# Biaxial strain in the (001) plane and the minimum direct gap of Al3Ga3SbAs5 (Cm)

Calculations with r2SCAN, performed in GPAW 26.7.0, are used to determine the biaxial strain in the (001) plane at which Al3Ga3SbAs5 (Cm) attains a minimum direct gap of 0.82 eV, within 0.01 eV. No settings other than -1, 0, +1 and +2 % are accessible to calculation.

At 0 %, the first run yields 0.96 eV. The result exceeds the target, but one run does not indicate the direction of change. A second run at +1 % gives 0.90 eV. The straight line through the two most recent points crosses the target at about +2.3 %. A run at +2 %, the nearest available setting, gives 0.82 eV. As this is within the tolerance of the target value, no further runs were made. The search required three runs.